We look for a crystal with a minimum direct gap of 4.0 eV, give or take 0.1 eV, among 12 crystals of space group P31m. The minimum direct gap is computed for one candidate after another, with GLLB-SC in GPAW. The crystal structures used here had been relaxed beforehand with PBE. We already have the mean atomic mass for all candidates, as listed below.

| candidate | mean atomic mass (u) |
|---|---|
| GaIn5P6 | 69 |
| Zn3Hg3TeSe3S2 | 102 |
| Zn3Cd3TeSe3S2 | 80 |
| Ga5InAs3P3 | 65 |
| MgZn5O6 | 37 |
| Si5SnC6 | 28 |
| Al5InSb6 | 82 |
| Mg3Zn3TeSe3S2 | 58 |
| Al5GaN6 | 24 |
| Al2In3BN6 | 41 |
| ScAl2Ga3N6 | 33 |
| Zn3Pb3TeSe3S2 | 104 |

For crystals of space group P31m, earlier calculations suggest that the mean atomic mass and the minimum direct gap tend to move in opposite directions: a higher mean atomic mass mostly means a smaller minimum direct gap. That guides which candidate to try. First up is Mg3Zn3TeSe3S2, with a minimum direct gap of 2.9 eV. Below the target. MgZn5O6 has a lower mean atomic mass, 37 u, and gives 2.9 eV. That is too low, so a crystal with a lower mean atomic mass is next: Si5SnC6, whose mean atomic mass is 28 u. It gives 4.0 eV. We have our answer: Si5SnC6, with 4.0 eV. That took three runs.